# Matching a required maximum zone-centre phonon frequency without LO shift within a set of crystals that contain tin

Among 9 crystals that contain tin, a crystal with a maximum zone-centre phonon frequency without LO shift of 467.88 cm⁻¹, within 10.00 cm⁻¹, was sought. Candidates were calculated one after another using PBEsol in VASP. The table below gives the known mean atomic mass of each candidate.

```
candidate  structure  mean atomic mass (u)
NiAg2Sn       P4/nmm                    98
Mg4ZrSnO8      F-43m                    31
Sr4SnPbO8       C2/m                    57
HfGe2SnO8       Cmmm                    48
SnSiO4         P-4m2                    35
Si2Sn           Imm2                    58
MgSnN2          P3m1                    43
ZrGe2SnO6        R3m                    45
Si2SnO6         C222                    30
```

For crystals that contain tin, earlier results indicated that maximum zone-centre phonon frequency without LO shift mostly fell as mean atomic mass rose, with a higher mean atomic mass giving a lower maximum zone-centre phonon frequency without LO shift. Candidates were chosen accordingly. For the first candidate, NiAg2Sn, the calculated maximum zone-centre phonon frequency without LO shift was 202.48 cm⁻¹. Being too low, the value called for a crystal with a lower mean atomic mass. Sr4SnPbO8, at 57 u, was chosen and gave 676.00 cm⁻¹. To bring the value down toward the target, Si2Sn was taken next for its higher mean atomic mass of 58 u. The result was 464.18 cm⁻¹. This crystal was within the tolerance of the target, and the search ended after three runs.